We have 9 crystals that contain germanium. We want one whose band gap is 3.1 eV, give or take 0.1 eV. Candidates are calculated one by one with r2SCAN in the unnamed plane-wave code. From earlier calculations we have the mean nearest-neighbour distance of all candidates. The table lists them.

| candidate | mean nearest-neighbour distance (Å) |
|---|---|
| GaGe3 (Fm-3m) | 2.885 |
| CoPtSiGe (P2_1/m) | 2.347 |
| AlGa3GeSb2Te (Cm) | 2.533 |
| HfSi4GeN8 (Pm) | 1.757 |
| Ti3W3SiGe2 (P-62m) | 2.562 |
| Hf2GeN4 (P-3m1) | 1.922 |
| ZrGe2O6 (P-31m) | 1.915 |
| HfSiGe2O8 (C2/m) | 1.843 |
| Ni3PdSi3Ge (Pm) | 2.320 |

Earlier work on crystals that contain germanium helps here. In those crystals, the band gap mostly falls as the mean nearest-neighbour distance rises. So we pick candidates accordingly. The first candidate is Ti3W3SiGe2. Its band gap comes out at 0.0 eV. The value falls short. We choose HfSiGe2O8 next, since its mean nearest-neighbour distance, 1.843 Å, is smaller. It gives 3.2 eV. This crystal meets the target of 3.1 eV. The search is complete.